# Searching crystals that contain lanthanum for a target elastic constant C12

Among 16 crystals that contain lanthanum, the aim is to find a crystal with an elastic constant C12 of 58.66 GPa, within 4.00 GPa. The calculations use MACE-MPA-0 in MACE 0.3.16 and treat one candidate at a time. The table below collects the volume per atom of the candidates, as found in earlier calculations.

```
candidate           volume per atom (Å³)
La2MgPb (P6_3/mmc)                 31.75
La2Al8Ni (P4/mmm)                  19.96
RbLaRu2O6 (P4/mmm)                 12.90
NaLaHf2O6 (P4/mmm)                 13.84
NaLaTi2O6 (P4/mmm)                 11.96
LaZrN2 (R-3m)                      14.71
LaMgNO (P4/mmm)                    15.03
La2ScTiO6 (P4/mmm)                 12.87
La2CuAgSi2 (P-6m2)                 22.93
La4Hf3O12 (R-3)                    13.78
La2AlGaO6 (R-3)                    11.64
LaPdBiSb (P4/nmm)                  27.03
NaLaZr2O6 (P4/mmm)                 14.37
LaMg (CsCl type)                   31.16
CsLaHf2O6 (P4/mmm)                 14.49
LaMg2Mn (P4/mmm)                   23.48
```

Since earlier results for crystals that contain lanthanum show that those with a larger volume per atom mostly have a lower elastic constant C12, the volume per atom of each candidate offered a guide to where its elastic constant C12 would lie. NaLaTi2O6 is calculated first. Its elastic constant C12 is 100.63 GPa. With the value too high, a candidate with a larger volume per atom follows. La2Al8Ni, whose volume per atom is 19.96 Å³, gives 34.99 GPa. According to a straight line through the last two results, a volume per atom of about 17.08 Å³ should meet the target. The closest of the remaining crystals is LaMgNO, with 15.03 Å³, which gives 56.41 GPa. This matches the target of 58.66 GPa, so the search stops with this crystal.